Finding the biaxial strain in the (11-20) plane that gives HfZn2SnO6 (R3) a target minimum direct gap

The goal is the biaxial strain in the (11-20) plane that brings the minimum direct gap of HfZn2SnO6 (R3) to 2.634 eV, within 0.009 eV. We calculate with PBEsol in VASP. Runs exist only at the following settings: -0.8, 0, +0.8 and +1.6 %.

Starting at +0.8 %, the calculation gives 2.560 eV. Since the value is too low and one run gives no direction, the next run goes to −0.8 %. It returns 2.666 eV. The last two runs, joined by a straight line, point to about −0.32 %. The closest available setting, 0 %, gives 2.637 eV. With this result inside the tolerance, the search is complete.